Finding among crystals that contain iron a crystal with a given maximum zone-centre phonon frequency without LO shift

The aim is to find, among 14 crystals that contain iron, a crystal with a maximum zone-centre phonon frequency without LO shift of 304 cm⁻¹, accepted within 10 cm⁻¹. Each candidate is calculated separately with MACE-MPA-0, using MACE. Earlier calculations provide the volume per atom for every candidate, as shown in the following table.

| candidate | structure | volume per atom (Å³) |
|---|---|---|
| FeCo2Pd3 | Pmm2 | 13.65 |
| FeCo2Pt3 | Pmmm | 13.71 |
| Fe2CoPt | Pmmm | 12.93 |
| Fe3W3Sn2 | P-6m2 | 15.55 |
| Fe3Sn | Fm-3m | 13.66 |
| MgHfFe2Pt2 | Imm2 | 15.67 |
| Fe3Ir3AsP2 | Pm | 13.28 |
| Fe3NiP4 | Cm | 11.04 |
| Fe3Ni8Rh | C2/m | 11.53 |
| HfFeH2 | Cmmm | 8.75 |
| Fe3CoNi8 | P2/m | 11.18 |
| FeNiB | Ima2 | 8.92 |
| Zr2FeBiTe2 | P-4m2 | 22.98 |
| Fe3Pd5 | Pmm2 | 14.42 |

Earlier results for crystals that contain iron show that those with a larger volume per atom mostly have a lower maximum zone-centre phonon frequency without LO shift. The next candidate is chosen with this in mind.

The first crystal to be calculated is Fe3Ni8Rh, and the result is 281 cm⁻¹. The result is below the target. The search therefore moves to a crystal with a smaller volume per atom, Fe3CoNi8 (11.18 Å³), which gives 264 cm⁻¹. The result for Fe3CoNi8 moved away from the target, against the rule of thumb, so the volume per atom is not all that decides the outcome. The search continues. Because the value is too low, the search turns to Fe3NiP4, which has a smaller volume per atom (11.04 Å³). The calculation gives 301 cm⁻¹. With this result inside the tolerance, the crystal is identified, and the workflow stops after three runs.